**The biaxial strain in its plane at which Sb4Te5Se (single layer) reaches a set band gap**

Runs with PBE in VASP 6.6.1 are used to find the biaxial strain in its plane at which Sb4Te5Se (single layer) reaches a band gap of 0.54 eV. A deviation of up to 0.01 eV is accepted. Calculations are available only at 0, +0.5, +1 and +2 %.

The starting point is +0.5 %. There the value is 0.49 eV. This value is too low. One run does not show which way to go. A second run is therefore made at +1 %. It gives 0.45 eV.

A linear estimate from the last two runs puts the target near -0.13 %. The closest setting that can be used is 0 %. The run there gives 0.54 eV. The target of 0.54 eV is reached within the tolerance. The search ends after three runs.